Which biaxial strain in the (010) plane gives Ga2O3 (C2/m) a volume per atom of 11.125 Å³, within 0.010 Å³? Runs with PBE in Quantum ESPRESSO 7.5 are carried out until this is settled. Only the settings 0, +0.5, +1 and +1.5 % can be used in the calculations.

We begin at +0.5 % and obtain 11.047 Å³. The value obtained so far is too low. Since stretching a crystal usually gives it more volume, the next run uses +1 %, which gives 11.127 Å³. The result falls within the tolerance, and the search stops after two runs.